## Searching among films that contain tantalum for a target density of states near the Fermi level

The question in this section is which of 10 films that contain tantalum has a density of states near the Fermi level of 0.618 states/eV per atom, to within 0.030 states/eV per atom. The density of states near the Fermi level was calculated one candidate at a time with PBEsol in GPAW. Earlier calculations give the mean nearest-neighbour distance for every candidate, as shown in the following table.

| candidate | crystal structure | film | mean nearest-neighbour distance (Å) |
|---|---|---|---|
| Ta2Au(110) | – | 14 Å, Au at the surface | 2.7818 |
| HfTa2Ge6(001) | C222 | 6.8 Å | 2.7020 |
| Ta2NbN3(10-10) | P-62m | 18.0 Å | 2.0535 |
| Ta2AlC(11-20) | R-3m | 4.6 Å | 2.2635 |
| TaAlSi(0001) | – | 9 Å, Al at the surface | 2.5952 |
| Ta2Mo(110) | – | 14 Å, Mo at the surface | 2.6953 |
| TaReW(001) | – | 14 Å, Re at the surface | 2.6608 |
| TaNb(010) | – | 14 Å, Nb at the surface | 2.7840 |
| Ta2C(10-10) | – | 8 Å, Ta at the surface | 2.1372 |
| TiTaC2(110) | P4/mmm | 4.4 Å | 2.1323 |

The choice of candidates was guided by earlier results for films that contain tantalum, in which a larger mean nearest-neighbour distance is mostly accompanied by a higher density of states near the Fermi level. The calculation for HfTa2Ge6(001), the first candidate, gives 0.879 states/eV per atom. Since the result is too high, I moved to TaAlSi(0001), whose mean nearest-neighbour distance is smaller at 2.5952 Å, and this gives 0.547 states/eV per atom. The last two results give a linear estimate of about 2.6180 Å for the mean nearest-neighbour distance. Among those left, TaReW(001) comes nearest at 2.6608 Å, and its result is 0.632 states/eV per atom. Since this is within the tolerance, the search ended here with the crystal that was being looked for, having needed three runs.